Here the task is to find the strain along [001] under uniaxial stress that brings the volume per atom of ZrHfC2 (P4/mmm) to 12.38 Å³, with a tolerance of 0.01 Å³. The runs are done with PBEsol in VASP 6.6.1. For this question I work with the settings -3.6, -2.4, -1.2 and 0 % only, because those are the ones at which a run can be done.

To start, I take 0 % and get 12.47 Å³. I have a value that is too high. Because stretching a crystal usually gives it more volume, the next setting to try is -1.2 %, and it yields 12.38 Å³. The result lies within the tolerance of the target, so I am done after two runs.